## Screening films with (010) faces by electron affinity

Our search covers 9 films with (010) faces. The target is an electron affinity of 3.716 eV with a tolerance of 0.050 eV. Each step is one calculation with r2SCAN in the unnamed plane-wave code.

Before we begin, it helps to see what is known. Earlier calculations give the following band gaps for the candidates.

```
candidate,crystal structure,film,band gap (eV)
Si3Sn(010),Fmm2,"14.5 Å, H-capped",0.694
YSc3Al2In3N9(010),–,"7 Å, Al at the surface",1.202
YCN(010),C2/m,3.7 Å,0.219
ZnCd2Hg3Te3S3(010),Cm,19.5 Å,0.450
In3AsP2(010),Imm2,18.9 Å,1.011
Sn2Te5(010),C2/m,10.7 Å,0.522
Mg2ZnSi3N6(010),Cm,4.6 Å,1.497
Li3AlGa2Se3S3(010),Cm,11.0 Å,2.545
RuAs2(010),Pnnm,12.3 Å,0.442
```

For films with (010) faces, earlier results suggest a pattern. Where the band gap is larger, the electron affinity is mostly smaller. We let this guide the search.

Our first calculation is for Si3Sn(010). The electron affinity is 3.789 eV. That is too high, so next we pick a crystal with a larger band gap: In3AsP2(010), at 1.011 eV. It gives 4.233 eV. With In3AsP2(010) we moved away from the target, not toward it. The band gap is a guide, not a rule, so the search continues. We are above the target, so the next crystal should have a larger band gap. Mg2ZnSi3N6(010) fits, with 1.497 eV, and gives 3.686 eV. This crystal meets the target of 3.716 eV. The search took three runs.